Goal: among 13 crystals that contain indium, find one with a minimum direct gap of 0.96 eV within 0.09 eV. The minimum direct gap is computed with HISS+SOC in the unnamed plane-wave code for one candidate after another. All structures used here had already been relaxed with r2SCAN.

Known values of the mean atomic mass for all candidates:

| candidate | structure | mean atomic mass (u) |
|---|---|---|
| In2SbAs | Pmn2_1 | 106.58 |
| Ga3In2P5 | I-4m2 | 59.37 |
| GaIn3Sb4 | Pmm2 | 112.65 |
| In2CuAgTe4 | I-4 | 113.93 |
| In2AsP | P3m1 | 83.88 |
| In5Sb2As3 | Imm2 | 104.24 |
| GaIn3As4 | Pmm2 | 89.23 |
| AlGa3InP5 | R3m | 50.58 |
| AlGa3InAs5 | R3m | 72.56 |
| AlGa3InN5 | R3m | 42.10 |
| Ga3In2Sb5 | I-4m2 | 104.76 |
| Ga2InAs2P | P3m1 | 72.51 |
| In2AgAsSe2 | I-4m2 | 95.06 |

Earlier results for crystals that contain indium show that those with a higher mean atomic mass mostly have a smaller minimum direct gap. This relation guides the choice among the candidates.

1. First run: AlGa3InN5, giving 2.67 eV.
2. The value lies above the target, which points to a higher mean atomic mass. The next candidate is GaIn3As4, with 89.23 u, and it yields 0.69 eV.
3. A straight line through the last two results puts the target at a mean atomic mass of about 82.80 u. Of the remaining candidates, In2AsP comes nearest (83.88 u), and it gives 1.04 eV.

That matches the target of 0.96 eV, and the search ends after three runs.